# Finding a crystal with a set density of states near the Fermi level among crystals that contain molybdenum

This search runs through 14 crystals that contain molybdenum one by one. It stops at a density of states near the Fermi level of 0.33 states/eV per atom, within 0.03 states/eV per atom. All calculations use BLYP in SIESTA. The geometries are r2SCAN-relaxed. For every candidate, the mean atomic mass is already known:

\begin{tabular}{lr}
\hline
candidate & mean atomic mass (u) \\
\hline
Mo6BC3 (Amm2) & 62.25 \\
TaW2MoN4 (Amm2) & 87.58 \\
Nb2Mo2CN3 (P3m1) & 53.97 \\
CoMo2 (I4/mcm) & 83.61 \\
Ba2WMoO6 (Fm-3m) & 65.04 \\
WMoS6 (P4/mmm) & 59.02 \\
NbRuMoC (P-6m2) & 75.48 \\
MoGeO2 (R-3m) & 50.14 \\
W2Mo (Immm) & 154.54 \\
IrRu5WMo (Amm2) & 122.17 \\
Ru5Mo3 (Pmm2) & 99.15 \\
Cu5IrWMo (Amm2) & 98.72 \\
Ni5IrWMo (Amm2) & 95.68 \\
Ta3Mo5 (Pmmm) & 127.82 \\
\hline
\end{tabular}

Earlier results cover crystals that contain molybdenum. In these, the density of states near the Fermi level is mostly higher where the mean atomic mass is higher. The search uses this as a guide.

The search starts with Ru5Mo3. The result is 1.04 states/eV per atom.

That is too high. The next candidate has a lower mean atomic mass: MoGeO2, at 50.14 u. It gives 0.34 states/eV per atom.

This crystal meets the target of 0.33 states/eV per atom. The search stops.